### Tuning the in-plane stress of Pt2SiGe (Pmma) by biaxial strain in the (001) plane

I want to find the biaxial strain in the (001) plane at which Pt2SiGe (Pmma) has an in-plane stress of -2.92 GPa, within 0.60 GPa. For this, I run PBEsol calculations in VASP. I can run the calculations only at the following settings: -2, -1, +1 and +2 %.

Run 1 is at +1 %. It gives 2.41 GPa.

The result so far is too high. Since more stretching needs more tensile stress, I move to -1 %, which gives -2.92 GPa.

That meets the target of -2.92 GPa within the tolerance, and the search ends after two runs.